Reaching a target volume per atom in Pd (Pm-3m) by adjusting the pressure

The question here is at which pressure the volume per atom of Pd (Pm-3m) reaches 17.01 Å³, within 0.04 Å³. We answer it with PBEsol calculations in the unnamed plane-wave code. The available settings are limited to -2, -1, 0, 0.3, 0.7, 1.5, 3, 5, 7.5 and 10 GPa.

The first run, at 0 GPa, gives 16.89 Å³. Our current value is too low, and pressure lowers the volume per atom. The search therefore moves to −2 GPa, which gives 17.12 Å³.

From a straight line through the previous two runs, the estimate is about −1.04 GPa. The next run is at −1 GPa, as near to it as we can get, giving 17.00 Å³. The result is close enough to the target, so we are done after three runs.